To find which of 9 crystals of space group P3m1 reaches an effective hole mass of 0.137 mₑ (within 0.020 mₑ), candidates were run one by one with r2SCAN in the unnamed code. Below are the candidates with their minimum direct gap, obtained in earlier calculations.

| candidate | minimum direct gap (eV) |
|---|---|
| Si4GeC5 | 3.41 |
| GaAlSb2 | 0.60 |
| GaIn5P6 | 0.84 |
| AlInSbAs | 0.35 |
| Si4SnC5 | 2.70 |
| AlInAsP | 1.34 |
| Zn3HgS4 | 1.27 |
| GaAlP2 | 1.98 |
| GaAlAs2 | 1.30 |

Among crystals of space group P3m1, a larger minimum direct gap has mostly gone with a larger effective hole mass in earlier results, and the search uses this as a guide.

Run 1: Zn3HgS4, with 0.498 mₑ. That is too high, so a crystal with a smaller minimum direct gap is next: AlInSbAs, with a minimum direct gap of 0.35 eV. It gives 0.135 mₑ. That matches the target of 0.137 mₑ, and the search ends after two runs.